Goal of this workflow: among 12 crystals of space group I-4, find one whose band gap is within 0.2 eV of 2.5 eV. The candidates are calculated one at a time in VASP at the r2SCAN level. We started from structures that had been relaxed with LDA. Each candidate's mean atomic mass is available from the outset and is listed below.

| candidate | mean atomic mass (u) |
|---|---|
| SiGe5N8 | 35.95 |
| SrHfTiPbO6 | 61.72 |
| Ge5SnN8 | 42.42 |
| Hg2GeSe4 | 112.81 |
| MgGePb2N4 | 70.92 |
| In2HgTe4 | 134.38 |
| Pd3Sb | 110.25 |
| Pd3P | 87.56 |
| Be2SiSnN4 | 27.61 |
| ZrSi5N8 | 24.55 |
| Ca2WMoO8 | 40.66 |
| Sc2CdS4 | 47.22 |

For crystals of space group I-4, earlier calculations suggest that as mean atomic mass rises, band gap tends to fall. The choice of the next candidate follows this trend.

We start with Pd3P, which gives 0.0 eV. We need to go up, so we try Be2SiSnN4, whose mean atomic mass of 27.61 u is lower. The calculation gives 3.7 eV. A straight line through the last two results puts the target at a mean atomic mass of about 47.05 u. Of the candidates left, Sc2CdS4 comes nearest with 47.22 u, and it gives 2.6 eV. This crystal meets the target within the tolerance. The search took three runs in total.